For Cd2Ag4GeSnS8 (Pm), the aim is a density of 5.07 g/cm³ within 0.02 g/cm³, reached by varying the pressure. The runs use r2SCAN in VASP. Runs can be carried out at 0, 1.5, 3 and 4.5 GPa, and at no other setting.

Starting at 0 GPa, the calculation returns 4.82 g/cm³. It is known that pressure raises the density. As the result so far is too low, the search moves to 3 GPa, where the value is 5.06 g/cm³. This value lies within the tolerance of the target, so the search stops here.